We seek, among 10 films with (11-20) faces, one whose surface energy is 0.5 J/m² within 0.1 J/m², calculating the surface energy of one candidate at a time with PET-MAD-S 1.6 in UPET.

For each candidate, the mean nearest-neighbour distance is already available from earlier calculations:

| candidate | crystal structure | film | mean nearest-neighbour distance (Å) |
|---|---|---|---|
| Ag(11-20) | P6_3/mmc | 4.3 Å | 2.80 |
| ScInN2(11-20) | P3m1 | 3.5 Å | 2.03 |
| GeTe(11-20) | R3m | 8.4 Å | 2.79 |
| CoNiRuGe6(11-20) | P3m1 | 4.1 Å | 2.37 |
| TiWN(11-20) | P3m1 | 6.0 Å | 2.01 |
| HfNbAlC(11-20) | P-3m1 | 6.4 Å | 2.27 |
| GaAs(11-20) | wurtzite | 4.0 Å | 2.40 |
| Zn5Se2S3(11-20) | R3m | 7.6 Å | 2.31 |
| WMoB4(11-20) | R3m | 6.0 Å | 1.88 |
| Al2BAs3(11-20) | P3m1 | 7.6 Å | 2.24 |

In earlier results for films with (11-20) faces, the surface energy is mostly lower where the mean nearest-neighbour distance is larger. This is used to select among the candidates. The first candidate is CoNiRuGe6(11-20). Its surface energy: 1.1 J/m². Too high. Next candidate, larger in mean nearest-neighbour distance: GaAs(11-20) (2.40 Å), with 0.5 J/m². This crystal is the one sought, and the search ends.